At what pressure is the lattice parameter c of BaMnAsP (I4/mmm) equal to 22.828 Å, within 0.008 Å? MACE-MPA-0 calculations in MACE give the answer. Calculations can be done at 0, 0.5, 1 and 2 GPa and at no other setting.

First run: 1 GPa, result 22.911 Å. So far the result is too high. Because pressure usually shortens the lattice parameters, the search moves to 2 GPa, which gives 22.831 Å. Close enough to the target. Search finished after two runs.